# A target work function among films with (100) faces that contain silicon

We have 10 films with (100) faces that contain silicon. We want one whose work function is 4.626 eV, give or take 0.040 eV. Candidates are calculated one by one with PBE in the unnamed code. Earlier calculations give the mean nearest-neighbour distance of each candidate. They are listed below.

| candidate | crystal structure | film | mean nearest-neighbour distance (Å) |
|---|---|---|---|
| Mn3Fe3Si4Ge8(100) | – | 9 Å, Si at the surface | 2.380 |
| Ni3IrSi2Ge2(100) | I4mm | 6.9 Å | 2.385 |
| NiPdSi2(100) | Pmn2_1 | 6.8 Å | 2.302 |
| GdPdRuSi2(100) | I-4m2 | 8.2 Å | 2.519 |
| W3Si4Ge2(100) | C2/m | 16.0 Å | 2.608 |
| Ni5Pd5Pt2Si5Ge3(100) | – | 8 Å, Pt at the surface | 2.339 |
| ScZrHf2Si4(100) | – | 11 Å, Sc at the surface | 2.608 |
| Si2GeC(100) | Pmn2_1 | 5.0 Å | 2.002 |
| NbMo3Si2Ge2(100) | – | 10 Å, Nb at the surface | 2.533 |
| LuRu2Si2(100) | I4/mmm | 8.3 Å | 2.498 |

Earlier work on films with (100) faces that contain silicon helps here. In those crystals, the work function mostly falls as the mean nearest-neighbour distance rises. So we pick candidates accordingly.

Si2GeC(100) comes first. Its work function is 4.978 eV. That is too high. So we pick a crystal with a larger mean nearest-neighbour distance: NiPdSi2(100), whose mean nearest-neighbour distance is 2.302 Å. It gives 4.610 eV. The search ends here. This crystal is the one.